# Finding the biaxial strain in the (010) plane that gives Co2Sb2SO (Pm) the mean nearest-neighbour distance we want

Suppose we want the mean nearest-neighbour distance of Co2Sb2SO (Pm) to be 2.2313 Å, give or take 0.0020 Å. What biaxial strain in the (010) plane is needed? Calculations with PBE, using VASP 6.6.1, will tell us. You cannot pick any setting you like, though. A run can be carried out at -1.5, -0.75, 0, +0.75 and +1.5 % only.

The first run, at -1.5 %, gives 2.2001 Å.

At the moment the value is too low. It helps to recall that stretching a crystal usually moves its atoms apart. Following this, we choose 0 %, and the result is 2.2191 Å.

Fitting a straight line to the last two runs puts the target at about +0.96 %. Running at the nearest available setting, +0.75 %, we obtain 2.2262 Å.

A linear estimate from the last two runs points to about +1.29 %. The nearest setting we can use is +1.5 %, and it gives 2.2308 Å.

We have found it: +1.5 % gives 2.2308 Å, close enough to 2.2313 Å.